The question here is at which biaxial strain in the (0001) plane the band gap of ZnSe (wurtzite) reaches 1.339 eV, to within 0.006 eV. We answer it with PBE+rVV10L calculations in VASP 6.6.1. Before these calculations, all structures had been relaxed using PBEsol. Any answer must be taken from the settings that can actually be run, which are -1, 0, +1 and +2 %.

The first run, at +2 %, gives 1.240 eV.
The first setting tried sits at the edge of the range, and the result was too low. Only settings on one side are left to try. 0 % comes next and yields 1.354 eV.
Since the results at 0 % and +2 % bracket the target, we try +1 %, which lies between them, and get 1.337 eV.
That is within the tolerance, and the search is complete.
An interpolation between the runs puts exactly 1.339 eV at roughly +0.88 %.